Mean nearest-neighbour distance of In5As2P3 (Cm) as a function of strain along [010] under uniaxial stress

At which strain along [010] under uniaxial stress does the mean nearest-neighbour distance of In5As2P3 (Cm) reach 2.5886 Å, within 0.0004 Å? Calculations with GFN1-xTB in tblite answer this. Runs are possible only at -2.4, -1.2, 0, +1.2 and +2.4 %.

The first run, at -2.4 %, gives 2.5821 Å.

So far the result is too low. Since stretching a crystal usually moves its atoms apart, the next run uses 0 %. The result is 2.5887 Å.

This is within the tolerance of the target, 2.5886 Å. The search ends here, after two runs.